Selecting a crystal by volume per atom among crystals of space group P4/mmm

Among 12 crystals of space group P4/mmm, a crystal with a volume per atom of 9.08 Å³, within 0.20 Å³, is sought. Each volume per atom comes from a PET-OMat-S calculation in UPET, done one candidate after another.

The mean atomic mass of each candidate is already known and is listed below.

| candidate | mean atomic mass (u) |
|---|---|
| MnFe2Pt3 | 125.3 |
| Cr2CN | 32.5 |
| TiSnPb2O6 | 67.7 |
| V2GaAgO6 | 37.5 |
| HfTiRu4Si4 | 74.3 |
| KLaSn2O6 | 51.1 |
| Pt2SiGe | 122.7 |
| Ba2ZrRuO6 | 56.3 |
| Al5PtW2 | 87.2 |
| PtRu7 | 112.8 |
| CaCuO2 | 33.9 |
| Al7InN8 | 26.0 |

For crystals of space group P4/mmm, earlier results indicate that the volume per atom is mostly larger where the mean atomic mass is higher, which informs the choice of candidate.

Starting with CaCuO2, the volume per atom comes out as 12.01 Å³.

Al7InN8 follows, as its mean atomic mass of 26.0 u is lower and the last result was too high. The result is 9.14 Å³.

With the target of 9.08 Å³ met within the tolerance, this crystal is the one that was looked for.